At which thickness of a film with (110) faces does the minimum direct gap of InAs (zinc blende) reach 1.5 eV, within 0.1 eV? Calculations with PBEsol in Quantum ESPRESSO 7.5 answer this. The calculations can be done at 4.3, 6.5, 8.6 and 10.8 Å only.

A first run at 6.5 Å gives 0.9 eV.

The result falls short of the target. We need a second point to find the direction. At 10.8 Å we get 0.6 eV.

This moved away from the target. We turn to the other side, at 4.3 Å. The result is 1.5 eV.

This meets the target of 1.5 eV within the tolerance. The search ends after three runs.